At which biaxial strain in the (010) plane does the density of AlGaInN3 (Cmc2_1) come to 5.544 g/cm³, to within 0.004 g/cm³? Calculations with CHGNet 0.3.0 in the chgnet package are used to find out. Settings other than 0, +0.5, +1 and +1.5 % cannot be run.

The search starts at 0 %, with a result of 5.572 g/cm³. The current result is too high. Since stretching a crystal usually lowers its density, the next run uses +0.5 %, on the side this indicates. It gives 5.544 g/cm³. This meets the target of 5.544 g/cm³ within the tolerance, and the search stops here.